**Finding the shear strain between [1-100] and [11-20] that gives WSeS (P-3m1) a target mean nearest-neighbour distance**

Runs with LDA in GPAW 26.7.0 are to find the shear strain between [1-100] and [11-20] at which the mean nearest-neighbour distance of WSeS (P-3m1) is 2.417 Å, within 0.001 Å. The settings are limited to 0, +1.5, +3 and +4.5 %.

At 0 % the result is 2.428 Å.

With the first run at an end of the range and its value too high, only one direction is left. Running +3 % gives 2.417 Å. That meets the target of 2.417 Å within tolerance after two runs. Search complete.